On the pressure required for a chosen lattice parameter a in ZrN (rock salt)

For ZrN (rock salt), the lattice parameter a is to be brought to 4.5846 Å, within 0.0030 Å, by varying the pressure. Calculations with SevenNet-l3i5 in SevenNet supply the values. Calculations are available only at 0, 2.5, 5, 7.5 and 10 GPa.

The search begins at 0 GPa, which gives 4.6145 Å.

The value so far is too high. Since pressure usually shortens the lattice parameters, the next setting is 5 GPa. It gives 4.5840 Å.

This is within the tolerance, and the search ends.

By interpolation between the runs, the value of exactly 4.5846 Å falls at about 4.90 GPa.